The Fermi velocity of InFeCo2 (Heusler) is to be brought to 4.837 ×10⁵ m/s, within 0.040 ×10⁵ m/s. The required pressure is found by runs with r2SCAN, done in GPAW 26.7.0. For the structures, an earlier relaxation with PBEsol was used. Available settings: 0, 3, 6 and 9 GPa. No other settings can be run.

A first run at 0 GPa gives 4.366 ×10⁵ m/s.
Too low a value was returned by the first run. That run had been made at an extreme setting. For this reason the remaining candidates all lie on one side, and 3 GPa is taken next. The result is 4.601 ×10⁵ m/s.
A straight line through the last two runs reaches the target at about 6.0 GPa. The nearest available setting is 6 GPa. It gives 4.839 ×10⁵ m/s.
The tolerance is met, so no further runs are needed.